## Finding the pressure that gives LaAs (rock salt) a chosen volume per atom

The goal here is to find the pressure at which LaAs (rock salt) has a volume per atom of 29.420 Å³, within 0.070 Å³. We answer this with r2SCAN, using GPAW. You may choose only among 0, 1, 2 and 4 GPa, since no other settings can be run.

At 0 GPa, the first run gives a value of 29.813 Å³. We know that pressure lowers the volume per atom. With the current value too high, this points to 1 GPa as the next setting, which gives 29.399 Å³. This meets the tolerance, and the search finishes. Between the runs, an interpolation gives about 0.95 GPa as the point where the value equals 29.420 Å³ exactly.